Finding the pressure that gives Al2InF9 (P4/mmm) a chosen lattice parameter a

We want the lattice parameter a of Al2InF9 (P4/mmm) to come to 3.887 Å, within 0.003 Å, and ask which pressure achieves this. The answer comes from MACE-MPA-0 calculations in MACE 0.3.16. Only the settings 0, 1.5, 3 and 6 GPa are open to calculation, and no values in between can be tried.

Our first calculation is made at 6 GPa. It gives 3.837 Å.

So far the value is too low. Physics gives a clear hint here: pressure usually shortens the lattice parameters. Following that hint, we move to 1.5 GPa and obtain 3.886 Å.

This result lies within the tolerance, which completes the search.